Finding the share of Sr replaced by Ca at which SrSe (rock salt) reaches a given entropy at 298 K

In this exercise, the share of Sr replaced by Ca is varied until the entropy at 298 K of SrSe (rock salt) equals 35.9 J/(K·mol of atoms) within 0.4 J/(K·mol of atoms). The values are calculated with PBEsol using VASP. Calculations are available only at the following settings: 0, 25, 75 and 100 %.

The first run, at 25 %, gives 39.6 J/(K·mol of atoms). This is too high. With a single run the direction is not yet known, so a second run is made at 100 %. It gives 34.8 J/(K·mol of atoms). A linear estimate from the last two results places the target near 83 %. We therefore run at 75 %, the nearest setting available, and obtain 36.7 J/(K·mol of atoms). Between the neighbouring settings 75 % and 100 % the result passes through the target value 35.9 J/(K·mol of atoms), but neither setting brings it within the tolerance. The best available choice is 75 %, which gives 36.7 J/(K·mol of atoms). A linear estimate between the two results places the target near 86 %.